### Target mean nearest-neighbour distance for Ta (bcc): search over the share of Ta replaced by W

The mean nearest-neighbour distance of Ta (bcc) is to be brought to 2.79 Å, within 0.01 Å, by choice of the share of Ta replaced by W. Runs at several settings are calculated with rSCAN in GPAW. Runs may be carried out at 0, 25, 50, 75 and 100 %, and at no other settings.

A first run at 100 % gives 2.74 Å. Too low a value was returned by the first run, made at an extreme setting. This left settings on a single side, of which 75 % was taken next. It gave 2.77 Å. A straight line through the last two runs reaches the target at about 58 %. The nearest available setting, 50 %, gives 2.79 Å. Since the tolerance is satisfied, the search stops at this point, after three runs.